## Finding the share of Ga replaced by Ti that gives GaN (rock salt) the wanted density of states near the Fermi level

Here's the question: at which share of Ga replaced by Ti does the density of states near the Fermi level of GaN (rock salt) reach 0.323 states/eV per atom, to within 0.003 states/eV per atom? We answer it with HSE06 calculations in VASP 6.6.1. For the structures, we used ones already relaxed with r2SCAN, a separate method from the one used here. Before guessing, remember that the setting can only be 25, 50, 75 and 100 %, because those are the runs we are able to do.

First we try 50 %, which gives 0.249 states/eV per atom. Since the value is below the target and one run doesn't show the direction, we add a second run at 25 %, which gives 0.205 states/eV per atom. Drawing a straight line through these two points, the target falls at roughly 92 %. We go to 100 %, the closest setting we can use, and get 0.321 states/eV per atom. Close enough to 0.323 states/eV per atom, and the search ends after three runs.

Now lining up the runs in the order they were made gives the following table.

| share replaced (%) | DOS within 0.4 eV of the Fermi level (states/eV per atom) |
|---|---|
| 50 | 0.249 |
| 25 | 0.205 |
| 100 | 0.321 |